### Finding a crystal with a given mean nearest-neighbour distance among crystals of space group I4/mmm

Which of 10 crystals of space group I4/mmm has a mean nearest-neighbour distance of 2.6822 Å, within 0.0300 Å? We calculated the mean nearest-neighbour distance one candidate at a time with PET-OMat-S in UPET 0.3.1.

The mean atomic mass, already known for every candidate, is listed below.

```
candidate   mean atomic mass (u)
TiNi                          53
K5Sr2Bi3                     100
LuNi2Ge2                      88
SrLi2Nb2O7                    33
Sr3Ru2O7                      48
Co3Ru2Si10                    44
Rb5H4Cl                       47
GdCo2Ge2                      84
Mn2Ni                         56
TaGa3                         98
```

In earlier results for crystals of space group I4/mmm, the mean nearest-neighbour distance was mostly larger where the mean atomic mass was higher. The search uses this as a guide.

For Co3Ru2Si10, the first candidate, the mean nearest-neighbour distance is 2.3598 Å.

The value is below the target, and the next candidate therefore has a higher mean atomic mass. For Mn2Ni, with 56 u, the result is 2.4850 Å.

This is too low, so we turned to a crystal with a higher mean atomic mass: GdCo2Ge2, whose mean atomic mass is 84 u, gives 2.4919 Å.

As this falls short of the target, we moved to TaGa3, a crystal with a higher mean atomic mass (98 u), which gives 2.7014 Å.

The result falls within the tolerance, so this is the crystal the search was looking for.